Which of these 11 crystals that contain titanium has a mean nearest-neighbour distance of 2.1497 Å, within 0.0300 Å? We calculate the mean nearest-neighbour distance one candidate at a time with PBE in GPAW.

Here is the mean atomic mass of every candidate, which we know beforehand.

\begin{tabular}{lr}
\hline
candidate & mean atomic mass (u) \\
\hline
TiWGe2 (P4mm) & 94.2 \\
TiTaW (P3m1) & 137.6 \\
TiAgRu2 (Heusler) & 89.5 \\
TiFeO3 (R3c) & 30.3 \\
Ti3SiO8 (Immm) & 25.0 \\
TiTa3C4 (Pmmm) & 79.8 \\
Ti2PN (R-3m) & 35.2 \\
Ti2CoMo (P2/m) & 62.7 \\
MgTi2O5 (Cmc2\_1) & 25.0 \\
Ti3Pt3SiGe2 (C222) & 100.2 \\
CeTi2Ge2Sb (P4mm) & 83.8 \\
\hline
\end{tabular}

Earlier results for crystals that contain titanium show that those with a higher mean atomic mass mostly have a larger mean nearest-neighbour distance. We use this to choose the next candidate.

For TiAgRu2, the first candidate, the mean nearest-neighbour distance is 2.6994 Å.

Too high, which points to a lower mean atomic mass. TiFeO3, at 30.3 u, gives 1.9442 Å.

From the last two results, a straight line gives a mean atomic mass of about 46.4 u. Closest among the rest is Ti2PN at 35.2 u, which gives 2.2362 Å.

Look at the interval first. The rule and the results put the wanted mean atomic mass between 30.3 u and 35.2 u. Then look at what is still untried: none of it lands in that interval. That leaves Ti2PN as the closest result, at 2.2362 Å, after three runs.